Question: at what biaxial strain in its plane does the mean nearest-neighbour distance of GeSe (single layer) reach 2.5442 Å, within 0.0006 Å? I answered this with PBE calculations in GPAW 26.7.0. There are no runs outside -2, -1, 0, +1 and +2 %, so intermediate settings cannot be checked.

A first run at 0 % yields 2.5396 Å. Too low. With a single point the direction is unknown, so a second run at +2 %: 2.5340 Å. The last two runs, joined by a straight line, reach the target at roughly −1.6 %. At −2 %, the nearest possible setting, the result is 2.5456 Å. The target is bracketed by −2 % and 0 %. At −1 %, between the two, the result is 2.5425 Å. Neither −2 % nor −1 % gets within the tolerance, although the two are neighbours and their results enclose 2.5442 Å. Closest: −2 % (2.5456 Å). If the value varied linearly between them, the target would be reached at about −1.5 %.